# Searching among crystals of space group P-1 for a chosen band gap

Suppose we need a crystal with a band gap of 1.19 eV, within 0.10 eV, from a set of 9 crystals of space group P-1. Calculations with HSE06 in VASP are done for one candidate after another. All structures were first relaxed with PBE+D3(BJ) and then used as they were.

The mean atomic mass of each candidate is already known and is listed below.

```json
[
  {"candidate": "Sn3Se4S2", "mean atomic mass (u)": 82},
  {"candidate": "CaZn2CdBr8", "mean atomic mass (u)": 77},
  {"candidate": "ZrHfCl8", "mean atomic mass (u)": 55},
  {"candidate": "NaH4C3N3O4", "mean atomic mass (u)": 11},
  {"candidate": "V2O5", "mean atomic mass (u)": 26},
  {"candidate": "NbSeS", "mean atomic mass (u)": 68},
  {"candidate": "HfTiCl8", "mean atomic mass (u)": 51},
  {"candidate": "MoTe4Br", "mean atomic mass (u)": 114},
  {"candidate": "NbSe2Br2", "mean atomic mass (u)": 82}
]
```

For crystals of space group P-1, a higher mean atomic mass mostly goes with a smaller band gap, as earlier results show. We use this to choose among the candidates. We begin with NaH4C3N3O4, which gives 6.09 eV. This is too high, so we turn to a crystal with a higher mean atomic mass: Sn3Se4S2, with 82 u. It gives 1.25 eV. This is the crystal that was sought, so the search ends here.